Calculations with r2SCAN in the unnamed code are used to determine the biaxial strain in the (0001) plane at which GeSnSe2 (R-3m) attains a strain normal to the plane of -0.9 %, to within 0.1 %. It should be kept in mind that the available settings are restricted to -1, -0.5, +0.5 and +1 %, and no calculation can be performed between or beyond them.

A first calculation at -1 % yields 0.9 %. It is known that a crystal that is stretched in a plane usually gets thinner across it. With the current value too high, this fixes the side on which the search must continue, and the run with +0.5 % returned -0.4 %. On a linear estimate based on the last two runs the target lies at roughly +1.08 %. Of the settings available, +1 % comes closest, and there the result is -0.9 %. The value is within the tolerance, so the search stops at this point.